Problem: for ZrN (rock salt), which strain along [001] under uniaxial stress brings the Fermi velocity to 10.11 ×10⁵ m/s within 0.01 ×10⁵ m/s? Each trial is a PBEsol calculation in FLEUR MaX-R8.1. Only the settings 0, +0.75, +1.5 and +2.25 % can be used for runs.

At 0 %, the first run gives 10.29 ×10⁵ m/s.

Since the first run sat at the end of the range and came out too high, the search can move in one direction only. Step: +0.75 %, giving 10.21 ×10⁵ m/s.

The last two runs, joined by a straight line, meet the target at about +1.69 %. At +1.5 %, the nearest setting, the result is 10.11 ×10⁵ m/s.

This lies within the tolerance, so the search ends after three runs.

The following table summarizes every run described above, in order.

```
strain (%)  mean Fermi velocity (×10⁵ m/s)
0                                    10.29
0.75                                 10.21
1.5                                  10.11
```